The question here is at which biaxial strain in its plane the mean nearest-neighbour distance of W2Se3S (single layer) reaches 2.4888 Å, within 0.0006 Å. Calculations with SevenNet-0 in SevenNet 0.13.0 answer it. Since the calculations can only be done at 0, +0.5, +1 and +2 %, the question really comes down to which of these settings gets closest.

I started at 0 %, which gives 2.4843 Å. The current result is too low, and stretching a crystal usually moves its atoms apart. Putting those two together, the next setting to try was +1 %. It gave 2.4907 Å. If the value changed linearly, the target would be reached near +0.70 %. So the next run is at +0.5 %, the nearest setting available, giving 2.4875 Å. Between +0.5 % and +1 % there is no setting left to try, and neither result is within the tolerance of the target. The target, 2.4888 Å, lies between them. The nearest result is that of +0.5 %, 2.4875 Å, and a linear interpolation puts the crossing at about +0.70 %.

Below are all the runs described above, listed in the order I made them.

```
strain (%)  mean nearest-neighbour distance (Å)
0                                        2.4843
1                                        2.4907
0.5                                      2.4875
```